The aim was to identify, among 12 tin-doped crystals, a crystal whose change in volume per atom is 1.2 % to within 0.1 %, with each candidate calculated in turn by rVV10 in the unnamed plane-wave code. The distance to the site's neighbours of each candidate is known from earlier calculations and is listed in the following table.

```
candidate    crystal structure                      defect  mean distance to neighbours (Å)
GeSe                      Pnma  Sn-doped, cell of 32 atoms                           2.7918
ScGeSbTe4                  R3m  Sn-doped, cell of 28 atoms                           3.1950
GaS                   P6_3/mmc  Sn-doped, cell of 32 atoms                           2.6271
Al4Se3S                   P3m1  Sn-doped, cell of 32 atoms                           2.6939
Ga2GeSb2Te7               P3m1  Sn-doped, cell of 48 atoms                           3.0869
MnGe2Te4                  R-3m  Sn-doped, cell of 28 atoms                           2.9900
SbTe                     P-3m1  Sn-doped, cell of 48 atoms                           3.1850
Sc2Ge2Te5                P-3m1  Sn-doped, cell of 36 atoms                           3.1569
AlGe2SbTe5                P3m1  Sn-doped, cell of 36 atoms                           3.0961
GeBiSb3Te7                P3m1  Sn-doped, cell of 48 atoms                           3.1613
HgSe                    P3_221  Sn-doped, cell of 24 atoms                           2.9413
Bi3Te2S                  P-3m1  Sn-doped, cell of 36 atoms                           3.1952
```

Among tin-doped crystals, a larger distance to the site's neighbours has mostly gone with a smaller change in volume per atom in earlier results, and the choice of candidates is guided by this.

Calculated first, Sn-doped ScGeSbTe4 has a change in volume per atom of 0.0 %.

The value lies below the target, and the next candidate, Sn-doped MnGe2Te4, has a smaller distance to the site's neighbours of 2.9900 Å. It yields 2.3 %.

On a linear estimate from the two most recent results, the target corresponds to a distance to the site's neighbours near 3.0880 Å. The closest remaining candidate is Sn-doped Ga2GeSb2Te7, at 3.0869 Å. Its result is 0.9 %.

The search therefore concludes without finding a suitable crystal. According to the guiding rule and the values obtained so far, the distance to the site's neighbours of the wanted crystal should lie between 2.9900 Å and 3.0869 Å, but every untried candidate lies outside this window. The nearest value, 0.9 %, was found for Sn-doped Ga2GeSb2Te7.